# A wanted mean nearest-neighbour distance for ZnSnN2 (R3m), reached by changing the pressure

The mean nearest-neighbour distance of ZnSnN2 (R3m) should reach 2.012 Å within 0.002 Å. The pressure is varied to find the point. Method: PBEsol, program: VASP 6.6.1. The available settings are 0, 3, 6 and 9 GPa. No others can be run.

First setting 9 GPa. The value comes out as 2.001 Å. The value so far is too low. It is known that pressure usually brings the atoms closer together. So the next setting is 3 GPa. It gives 2.026 Å. The last two points on a straight line give about 6.4 GPa for the target. The run goes to 6 GPa, the nearest option, and gives 2.013 Å. The target was 2.012 Å. This result is within the tolerance. No further runs are needed.